Sought: the biaxial strain in its plane that gives MgSnO2 (single layer) an effective electron mass of 0.676 mₑ, within 0.006 mₑ. All runs were made with r2SCAN in VASP. No settings other than -2, -1, 0, +1 and +2 % were considered in the calculations.

The search is started at 0 %, where 0.704 mₑ is obtained. The value is too high. Since one run does not show which way to go, a second run is made at +1 %. It gives 0.736 mₑ. The last two runs, joined by a straight line, place the target at about -0.9 %. At -1 %, the nearest setting available, 0.672 mₑ is obtained. This value lies within the tolerance, so the search was concluded after three runs.